Calculations with PW91 in GPAW were made to find at which biaxial strain in the (0001) plane the minimum direct gap of BN (wurtzite) would come to 8.17 eV, with a tolerance of 0.01 eV. The calculations started from structures that had already been relaxed with PBE. Only the settings 0, +0.5, +1 and +1.5 % were open to calculation.

The value obtained in the first run, at 0 %, was 8.30 eV. The first run used the extreme setting at one end of the available range, and its value was already too high. Only settings on one side of it could therefore bring the value down, and the next run used +0.5 %, which gave 8.24 eV. A straight line through the two most recent runs met the target at roughly +1.08 %. Since +1 % was the nearest available setting, it was taken next. It gave 8.17 eV. This result met the target of 8.17 eV within the tolerance, which ended the search after three runs.